The question is at which strain along [100] under uniaxial stress the density of ReMo3S8 (Imm2) reaches 6.026 g/cm³, within 0.008 g/cm³. Calculations with LDA in SIESTA answer it. Calculations are available only at -2.4, -1.2, 0, +1.2 and +2.4 %, so the answer must be chosen from these settings.

At 0 %, the starting point, the result is 6.068 g/cm³. Because stretching a crystal usually lowers its density, a value that is too high calls for a move to +2.4 %. That setting gives 5.994 g/cm³. A straight line through the last two runs reaches the target near +1.4 %. The nearest available setting, +1.2 %, gives 6.031 g/cm³. This meets the target of 6.026 g/cm³ within the tolerance, and no further runs are needed.